Goal: find which of 11 crystals of space group P-43m has a transverse speed of sound of 2.4 km/s, within 0.1 km/s. We calculate the transverse speed of sound one candidate at a time with PET-MAD-S 1.6 in UPET 0.3.1.

Known mean atomic mass values for the candidates:

| candidate | mean atomic mass (u) |
|---|---|
| K4SnS4 | 44.82 |
| GaB3P4 | 28.26 |
| In4As3P | 89.38 |
| GaAl3As4 | 56.29 |
| Mg3CdTe4 | 86.97 |
| In4SbAs3 | 100.73 |
| Ga3BP4 | 42.98 |
| Ga4As3P | 66.83 |
| Li4Zn4Sb3P | 57.13 |
| In4SbP3 | 84.25 |
| Ga3InSb4 | 101.38 |

For crystals of space group P-43m, past results show mean atomic mass and transverse speed of sound mostly moving in opposite directions: a higher mean atomic mass, a lower transverse speed of sound. That steers the search. Starting with Ga3InSb4: 2.2 km/s. That falls short. Trying a lower mean atomic mass with In4SbAs3 (100.73 u) gives 2.0 km/s. Not what the rule of thumb predicted: In4SbAs3 is further off. Mean atomic mass isn't everything here. On to the next. To raise the value, a crystal with a lower mean atomic mass is taken: In4As3P, at 89.38 u. Its result is 2.2 km/s. A straight line through the last two results puts the target at a mean atomic mass of about 78.03 u. Of those left, In4SbP3 (84.25 u) is closest, and it gives 2.3 km/s. This is the crystal we were looking for, found after four runs.